**Share of Hf replaced by Zr as a means of setting the maximum zone-centre vibration frequency of HfS2 (CdI2 type)**

At which share of Hf replaced by Zr does the maximum zone-centre vibration frequency of HfS2 (CdI2 type) reach 334.1 cm⁻¹, within 0.4 cm⁻¹? Calculations with r2SCAN+D3(BJ) in the unnamed code are used to answer this. Calculations are available at 0, 25, 50, 75 and 100 % and at no other settings.

The first run, at 25 %, gives 336.3 cm⁻¹. With only one value, and that one above the target, the direction of the next step is not yet known. A run at 50 % is therefore added, giving 334.2 cm⁻¹. Since this falls within the tolerance, the search is complete.